**Matching a wanted uniaxial stress for ZnTe (zinc blende) by adjusting the strain along [110] under uniaxial stress**

Target: a uniaxial stress of 0.7 GPa for ZnTe (zinc blende), give or take 0.2 GPa. The setting to find is the strain along [110] under uniaxial stress. Calculations are done with SG4 in VASP. The available settings are -2.4, -1.2, +1.2 and +2.4 %. There are no runs at any other setting.

The first calculation, at −1.2 %, yields −0.8 GPa. We know that more stretching needs more tensile stress. With the current value too low, that points to +2.4 %, and the run there gives 1.5 GPa. Draw a straight line through the last two points: it hits the target near +1.1 %. We take +1.2 %, the closest setting, and get 0.7 GPa. That is within the tolerance, so the search stops here.